### A crystal with a chosen volume per atom among crystals of space group P6_3/mcm

We search 12 crystals of space group P6_3/mcm for one with a volume per atom of 22.655 Å³ within 0.300 Å³, calculating the volume per atom with PBE in VASP 6.6.1 for one candidate at a time.

Each candidate's mean atomic mass, known in advance, appears in the table below.

| candidate | mean atomic mass (u) |
|---|---|
| Zr5Bi3As | 129 |
| Co2NiAs3 | 67 |
| Hf3V2Ga3 | 106 |
| Mn5CuBi3 | 107 |
| La5MnPb3 | 152 |
| Mo5Si3 | 71 |
| Nb5P6 | 59 |
| Zr3Mn2SiSn3 | 85 |
| Ta5FeBi3 | 176 |
| Hf5Si3 | 122 |
| Sc3V2Si3 | 40 |
| Er5Co3B | 114 |

Among crystals of space group P6_3/mcm, a higher mean atomic mass mostly goes with a larger volume per atom in earlier results. We use this trend to choose the next candidate. We start with Mo5Si3, whose volume per atom comes out at 14.611 Å³. To bring the value up, we select Zr5Bi3As, whose mean atomic mass of 129 u is higher, and obtain 22.721 Å³. The result identifies this crystal as the one sought.